The task is to find a minimum direct gap of 3.8 eV, within 0.2 eV, among 11 films with (110) faces. Candidates are calculated one at a time using PBEsol in the unnamed code.

Below is the mean nearest-neighbour distance of each candidate, as obtained in earlier calculations.

| candidate | crystal structure | film | mean nearest-neighbour distance (Å) |
|---|---|---|---|
| ZrTiO4(110) | C2/m | 3.7 Å | 1.854 |
| Pb2SeS(110) | P4mm | 15.3 Å | 2.833 |
| LiF(110) | rock salt | 9.9 Å | 1.936 |
| AlAs(110) | zinc blende | 6.0 Å | 2.444 |
| Cd2Ge2BiAs3(110) | – | 8 Å, Bi at the surface | 2.503 |
| Ga2GeTe(110) | I-42d | 4.2 Å | 2.487 |
| MgF2(110) | rutile | 9.8 Å | 1.952 |
| SrF2(110) | fluorite | 6.1 Å | 2.429 |
| MgZnTe2(110) | – | 11 Å, Te at the surface | 2.637 |
| ZrO2(110) | P2_1/c | 3.6 Å | 1.979 |
| HfNF(110) | half-Heusler | 5.4 Å | 2.155 |

Earlier results for films with (110) faces show that those with a larger mean nearest-neighbour distance mostly have a smaller minimum direct gap. This guides the choice of candidates.

First, Cd2Ge2BiAs3(110): the result is 0.6 eV. Since the value is below the target, we turn to MgF2(110), with a smaller mean nearest-neighbour distance of 1.952 Å. It returns 5.9 eV. Linear estimate from the last two results: a mean nearest-neighbour distance of about 2.170 Å. The nearest remaining candidate, HfNF(110) at 2.155 Å, gives 2.9 eV. A linear estimate from the last two results gives a mean nearest-neighbour distance of about 2.094 Å. The closest remaining candidate is ZrO2(110), at 1.979 Å, which yields 3.8 eV. That meets the target of 3.8 eV within the tolerance. The search ends here, after four runs.